Calculations with PBEsol in VASP are carried out on 13 crystals that contain cadmium, one at a time, to find one with an elastic constant C33 of 45 GPa, within 4 GPa. Earlier calculations provide the formation energy for every candidate, as summarised in the following table.

| candidate | structure | formation energy (eV/atom) |
|---|---|---|
| HgCdSe2 | P6_3mc | -0.374 |
| Al2CdS4 | I-4 | -0.971 |
| SrCdSnH2 | P3m1 | -0.340 |
| MgCdSe2 | R-3m | -0.847 |
| CsCd4AsN2 | P4/mmm | 0.302 |
| CdAs2O6 | P-31m | -1.361 |
| Zn3CdO4 | R3m | -1.332 |
| Cd5HgTe6 | P3m1 | -0.332 |
| Mg2Zn2CdSe5 | I-4m2 | -0.851 |
| Mg3Zn2CdSe6 | P3m1 | -0.903 |
| Mg3Zn2CdTe6 | P3m1 | -0.585 |
| Mg3Zn2CdS6 | P3m1 | -1.062 |
| MgCd2Te2Se | P3m1 | -0.602 |

Among crystals that contain cadmium, a higher formation energy has mostly been found together with a lower elastic constant C33 in earlier results, and the search is directed accordingly.

The search begins with Mg2Zn2CdSe5. Its elastic constant C33 is calculated to be 72 GPa. Being above the target, this result points to a crystal with a higher formation energy. Mg3Zn2CdTe6, whose formation energy is -0.585 eV/atom, gives 72 GPa. The value lies above the target. The search therefore moves to SrCdSnH2, whose formation energy of -0.340 eV/atom is higher, and obtains 47 GPa. This crystal is therefore the one sought, and the search ends after three runs.